The biaxial strain in the (0001) plane is sought at which the density of states near the Fermi level of AlGaAsN (P3m1) comes to 0.111 states/eV per atom, within 0.003 states/eV per atom. The density of states near the Fermi level is calculated with PBEsol in Quantum ESPRESSO 7.5. Runs can be made only at -3, -2, -1 and 0 %.

Starting at -1 %: 0.118 states/eV per atom. The value is too high. One run does not give the direction, so a second run follows at -3 %: 0.200 states/eV per atom.

Away from the target, so the direction is reversed. Run at 0 %: 0.103 states/eV per atom. The available settings do not reach 0.111 states/eV per atom within the tolerance. The bracketing neighbours are -1 % and 0 %, and the closer of the two is -1 %, with 0.118 states/eV per atom. Joining the two results by a straight line, the target corresponds to about -0.5 %.

All runs described above are listed below in the order in which they were made.

```
strain (%)  DOS within 0.2 eV of the Fermi level (states/eV per atom)
-1                                                              0.118
-3                                                              0.200
0                                                               0.103
```